## Worked exercise: finding the pressure that gives CdAs2 (I4_122) a chosen lattice parameter a

The lattice parameter a of CdAs2 (I4_122) depends on the pressure. We look for the pressure at which it equals 7.768 Å, within 0.020 Å. All runs use AM05 in SIESTA 5.4.2. Only the settings 0, 1.5, 3 and 4.5 GPa are available for the calculations.

Start with a run at 0 GPa. This gives 7.982 Å. We have a value that is too high. It is known that pressure usually shortens the lattice parameters. That points the search toward 3 GPa. With 3 GPa we obtain 7.768 Å. This is within the tolerance. The search ends here.